For V3Mn3Sn2 (Amm2), the biaxial strain in the (001) plane giving an in-plane stress of 1.63 GPa, to within 0.30 GPa, was sought through a series of calculations with SevenNet-l3i5 in SevenNet. At no setting other than -1.6, -0.8, +0.8 and +1.6 % was a run possible.

The first run, at -1.6 %, gave -3.35 GPa. It was known that more stretching needs more tensile stress. As the value was too low, -0.8 % was chosen next, and it gave -1.64 GPa. A straight line through the last two runs reached the target at about +0.73 %. The nearest available setting, +0.8 %, gave 1.45 GPa. This lay within the tolerance, and no further settings were tried.